## Finding the biaxial strain in the (010) plane at which AlGaIn2As2P2 (Pm) reaches a target mean nearest-neighbour distance

We wanted to find the biaxial strain in the (010) plane at which the mean nearest-neighbour distance of AlGaIn2As2P2 (Pm) came to 2.4811 Å, within 0.0020 Å, and answered this with PBE calculations in VASP 6.6.1. Only 0, +1.2, +2.4 and +3.6 % were open to calculation, so the answer had to be chosen from among these values.

At 0 %, the first calculation gave 2.4656 Å.

Given a value that was too low, and given that stretching a crystal usually moves its atoms apart, the search moved to +1.2 %. The calculation returned 2.4807 Å.

This fell within the tolerance, so the search was complete after two runs.